This section determines the share of Sn replaced by Si at which SnO2 (rutile) has a lattice parameter a of 4.76 Å, to within 0.03 Å, using PET-OMAD-S calculations in UPET. I could run the calculations only at the following settings: 0, 25, 50, 75 and 100 %.

The first run, at 75 %, gave 4.35 Å. The result lay below the target, and with only one run the direction was unclear. A run at 25 % gave 4.64 Å. A straight line through the last two runs reaches the target at about 4 %. The nearest available setting is 0 %, and it gave 4.77 Å. The result meets the target of 4.76 Å within the tolerance, which ended the search after three runs.